This section follows a search through 12 crystals that contain nitrogen for a Fermi velocity of 2.879 ×10⁵ m/s, with a tolerance of 0.300 ×10⁵ m/s, where each candidate was calculated in turn with WC in Quantum ESPRESSO. The table below lists the mean nearest-neighbour distance of each candidate, as known from earlier calculations.

```
candidate          mean nearest-neighbour distance (Å)
FeN (rock salt)                                  1.994
HfN (rock salt)                                  2.253
RuMoN2 (R-3m)                                    2.132
ZrNbN2 (P3m1)                                    2.036
ZrNbN2 (P4/mmm)                                  2.237
HfTiCN (P4/mmm)                                  2.204
RuN (zinc blende)                                1.953
FeN (zinc blende)                                1.811
B2SbN (P-4m2)                                    1.866
VMoN2 (P-3m1)                                    2.083
ZrN (rock salt)                                  2.280
TiN (rock salt)                                  2.106
```

Among crystals that contain nitrogen, a larger mean nearest-neighbour distance has mostly gone along with a higher Fermi velocity in earlier results, which served as a guide in this search.

The first candidate is RuMoN2, whose Fermi velocity comes out as 4.664 ×10⁵ m/s. Since the result lies above the target, the next candidate has a smaller mean nearest-neighbour distance. It is ZrNbN2 (P3m1), at 2.036 Å, and it gives 2.616 ×10⁵ m/s. The value is close enough to 2.879 ×10⁵ m/s to identify this crystal as the one sought, after two runs.